**Selecting among films with (11-20) faces by surface energy**

A surface energy of 1.382 J/m², to within 0.040 J/m², is sought among 9 films with (11-20) faces. Each candidate in turn is calculated with PBEsol in VASP.

The table below gives the mean nearest-neighbour distance of each candidate, taken from earlier calculations.

```
candidate           crystal structure   film  mean nearest-neighbour distance (Å)
AlGaCu2O4(11-20)                P-3m1  5.8 Å                                 1.83
CoCuSbAs(11-20)                  P3m1  7.6 Å                                 2.36
B2PN(11-20)                       R3m  7.3 Å                                 1.63
InAgSn(11-20)                    P3m1  8.4 Å                                 2.83
AlInSbP(11-20)                   P3m1  4.2 Å                                 2.43
Al3In2SbAs4(11-20)                R3m  8.4 Å                                 2.50
SiGePbC(11-20)                   P3m1  7.6 Å                                 2.07
NiRuSi4(11-20)                   R-3m  5.8 Å                                 2.32
TaMoC2(11-20)                   P-6m2  4.4 Å                                 2.08
```

Among films with (11-20) faces, a larger mean nearest-neighbour distance has mostly gone with a lower surface energy in earlier results, and the choice of candidates is guided by this. The first candidate is Al3In2SbAs4(11-20), with a surface energy of 0.596 J/m². That falls short, so the next candidate is TaMoC2(11-20), with a smaller mean nearest-neighbour distance of 2.08 Å. The calculation gives 3.365 J/m². On a straight line through the two latest results, the target corresponds to a mean nearest-neighbour distance of about 2.38 Å. Among the remaining candidates CoCuSbAs(11-20) is nearest, with 2.36 Å. Its value is 0.940 J/m². A straight line through the last two results puts the target at a mean nearest-neighbour distance of about 2.31 Å. Of the candidates left, NiRuSi4(11-20) comes closest (2.32 Å), and it gives 1.542 J/m². Summary of the unsuccessful search: according to the rule used and the results to date, the required mean nearest-neighbour distance lies between 2.32 Å and 2.36 Å. No candidate left untried falls in that range. Closest value: 1.542 J/m², obtained for NiRuSi4(11-20).